# Hf3SiO8 (C2/m): setting the density by biaxial strain in the (010) plane

Our goal here: a density of 8.53 g/cm³ for Hf3SiO8 (C2/m), within 0.02 g/cm³, by choosing the right biaxial strain in the (010) plane. All runs are done with MACE-MPA-0 in MACE 0.3.16. The settings we are able to run are -1, 0, +1 and +2 %, and no others.

Starting at 0 %, we obtain 8.40 g/cm³.

It helps to remember that stretching a crystal usually lowers its density. Our value is too low, so −1 % is the next setting on the right side, and it gives 8.52 g/cm³. This value is close enough to the target, and we stop after two runs.